We want the minimum direct gap of Na2S (antifluorite) to be 4.191 eV, within 0.008 eV, and vary the biaxial strain in the (001) plane to get there. The calculations use G0W0@PBE in ABINIT. Before these calculations, the structures had been relaxed with PBE. The calculations are limited to -1.6, -0.8, 0, +0.8 and +1.6 %, and no other settings are possible.

Starting at 0 %, the value comes out as 4.168 eV.

This is too low, and one run does not show which way to go, so a second run is made at +0.8 %. It gives 4.104 eV.

That moved away from the target. Going the other way, to −0.8 %, gives 4.206 eV.

Settings −0.8 % and 0 % are neighbours, and their results bracket 4.191 eV. Neither is close enough. The nearest result comes from −0.8 % (4.206 eV). Linear interpolation puts the target near −0.48 %.